A search for a target maximum zone-centre phonon frequency without LO shift of Al2Ga2Se3S (P3m1) by adjusting the pressure

At which pressure does the maximum zone-centre phonon frequency without LO shift of Al2Ga2Se3S (P3m1) come to 502 cm⁻¹, within 2 cm⁻¹? This is answered with calculations using PBE+D3(BJ) in the unnamed plane-wave code. At settings other than 0, 1.5, 3 and 6 GPa, no runs could be done.

The search begins at 0 GPa, and the result there is 468 cm⁻¹. With the first run at the limit of the range and its value too low, only the settings on the far side were left to try. 3 GPa came next and gave 486 cm⁻¹. A linear estimate from the last two runs puts the target at about 5.7 GPa, so the next run is at 6 GPa, the nearest setting available. It gives 503 cm⁻¹. This is within the tolerance, so the search ended after three runs.